A series of PBE calculations in Elk was undertaken to establish the pressure at which the product of resistivity and mean free path of Ba (bcc) lies within 0.3 ×10⁻¹⁶ Ω m² of 15.5 ×10⁻¹⁶ Ω m². The structures used here were relaxed beforehand with PBEsol. Calculations can be carried out only at the following settings: 0, 1.5, 3 and 4.5 GPa.

The initial run was made at 3 GPa and produced 16.1 ×10⁻¹⁶ Ω m². The value exceeds the target, but from one run it cannot be told which way to go. A second calculation at 0 GPa was carried out for this reason and yielded 22.4 ×10⁻¹⁶ Ω m². The last step went in the wrong direction, so the next run was made on the other side, at 4.5 GPa. It gave 14.6 ×10⁻¹⁶ Ω m². Between the neighbouring settings 3 GPa and 4.5 GPa the result passes the target of 15.5 ×10⁻¹⁶ Ω m², yet neither setting lies within the tolerance. The nearest result is that of 3 GPa, namely 16.1 ×10⁻¹⁶ Ω m². Interpolating linearly, the target would be reached at roughly 3.6 GPa.